Sought: a crystal among 9 crystals that contain zinc whose transverse speed of sound is 2.0 km/s, within 0.1 km/s. The transverse speed of sound is obtained with Stillinger-Weber in LAMMPS, for one candidate at a time. For all candidates, the mean atomic mass is known beforehand. The values are listed below.

```
candidate    structure  mean atomic mass (u)
Zn8Te3Se2S3         Pm                 72.50
ZnCd2HgSe4          Pm                100.83
ZnCdHgTe3           Cm                126.86
Zn3HgSe2S2        Pmm2                 77.35
Zn2TeSe          I-42d                 84.33
Zn8Te5Se2S          Pm                 84.44
Zn2CdHgTe4         I-4                119.27
Zn2Hg3Te4Se       Imm2                132.19
ZnHg4S5          I-4m2                102.80
```

A trend known from earlier results for crystals that contain zinc was used: a higher mean atomic mass mostly goes with a lower transverse speed of sound.

The first candidate is Zn8Te3Se2S3, and its transverse speed of sound comes out as 2.6 km/s. The last value lies above the target. Moving to a higher mean atomic mass, ZnHg4S5 (102.80 u) is calculated, and 1.7 km/s is obtained. With the result too low, Zn2TeSe is taken next, as its mean atomic mass of 84.33 u is lower. It gives 2.4 km/s. A straight line through the last two results puts the target at a mean atomic mass of about 94.88 u. Of the remaining candidates, ZnCd2HgSe4 comes closest (100.83 u), and it gives 2.1 km/s. The target 2.0 km/s is thereby met, so this crystal was taken as the one looked for.